This search seeks the biaxial strain in the (001) plane for which the density of Co2NiPdGe4 (Pm) equals 8.66 g/cm³ within 0.01 g/cm³. All runs are PBEsol calculations in VASP. Only the settings -0.75, 0, +0.75 and +1.5 % are available for calculation.

Run 1 is at -0.75 % and gives 8.83 g/cm³. The last result was too high. The relevant physical fact is that stretching a crystal usually lowers its density. Accordingly, 0 % was chosen next. This run gave 8.77 g/cm³. A straight line through the last two runs reaches the target at about +1.37 %. The nearest available setting is +1.5 %, which gives 8.66 g/cm³. The deviation from 8.66 g/cm³ is within the tolerance. In total, the search took three runs.